### Finding a crystal with a chosen maximum atomic spin moment among crystals of space group P-4m2

Among 12 crystals of space group P-4m2, we want the one that reaches a maximum atomic spin moment of 0.410 μB, within 0.100 μB. We compute the maximum atomic spin moment with PBEsol in Quantum ESPRESSO, one crystal after another.

We know the mean nearest-neighbour distance of every candidate from earlier calculations. The table shows them.

| candidate | mean nearest-neighbour distance (Å) |
|---|---|
| FeCo3Ni3Pd | 2.4633 |
| Mn4Co2SiGe | 2.4132 |
| HfVS4 | 2.4585 |
| MnCoNi3Pt3 | 2.5533 |
| MnFe3CoPd3 | 2.5963 |
| Nb5VPt2 | 2.5969 |
| VFeN2 | 1.8446 |
| KVCuN2 | 2.1305 |
| CsVCuN2 | 2.1796 |
| HfVO4 | 1.9755 |
| FeCo3Ni3Pt | 2.4716 |
| RbVCuN2 | 2.1559 |

Earlier results for crystals of space group P-4m2 show that those with a larger mean nearest-neighbour distance mostly have a larger maximum atomic spin moment. We use that to pick which candidate to try. Our first calculation, for HfVO4, gives a maximum atomic spin moment of 0.860 μB. That lands too high. We choose VFeN2, which has a smaller mean nearest-neighbour distance of 1.8446 Å, and get 0.317 μB. That matches what we want, so this crystal is our answer.